**A screen of crystals that contain hafnium by density**

Using PET-OMat-S in UPET, we calculate the density of 11 crystals that contain hafnium one by one until one reaches 7.5 g/cm³, within 0.2 g/cm³.

The following table gives the known mean atomic mass of every candidate.

| candidate | structure | mean atomic mass (u) |
|---|---|---|
| BaSr2Hf4PbO12 | I4/mmm | 71 |
| LiHf | WC type | 93 |
| HfMoN2 | P3m1 | 76 |
| Hf3TaSiGe | Aem2 | 136 |
| HfVCu2O4 | P4/mmm | 53 |
| ZrHfSn2O8 | Pmmm | 53 |
| ZrHf2SiO8 | P2 | 50 |
| Sr2HfPbO6 | P4/mmm | 66 |
| Hf3VWC5 | R3m | 83 |
| HfSiGeSn3N8 | Pm | 53 |
| HfMnZn | Ama2 | 100 |

Within crystals that contain hafnium, the density has mostly been higher where the mean atomic mass is higher, according to earlier results. This rule, limited to crystals that contain hafnium, steers the choice of candidates. The first calculation, for HfMnZn, gives a density of 10.9 g/cm³. Since the result lies above the target, we turn to a crystal with a lower mean atomic mass. This is Sr2HfPbO6, at 66 u, and it gives 7.3 g/cm³. This is close enough to 7.5 g/cm³, so this crystal is the answer to the search.